Calculations with r2SCAN in the unnamed code, one candidate at a time, are to find which of 9 crystals of space group I-4m2 that contain carbon has a formation energy of 0.5880 eV/atom within 0.0500 eV/atom. The table below lists the volume per atom of every candidate, taken from earlier calculations.

\begin{tabular}{lr}
\hline
candidate & volume per atom (Å³) \\
\hline
NbSi4C5 & 11.128 \\
Nb2Ge2SnC & 20.477 \\
TiTa2NbC4 & 10.919 \\
GeSn3C2 & 19.838 \\
SnC & 16.780 \\
Si4GeC5 & 10.636 \\
WMoC & 12.300 \\
Ge4C & 17.938 \\
Zr2Mo2CN & 14.413 \\
\hline
\end{tabular}

The choice is guided by earlier results for crystals of space group I-4m2 that contain carbon, in which the formation energy is mostly higher where the volume per atom is larger.

1. Starting with TiTa2NbC4, the result is -0.8510 eV/atom.
2. The result is too low, which points to a larger volume per atom. The next candidate is therefore GeSn3C2, with a volume per atom of 19.838 Å³, and it gives 0.6027 eV/atom.

With this value inside the tolerance, the search is complete after two runs.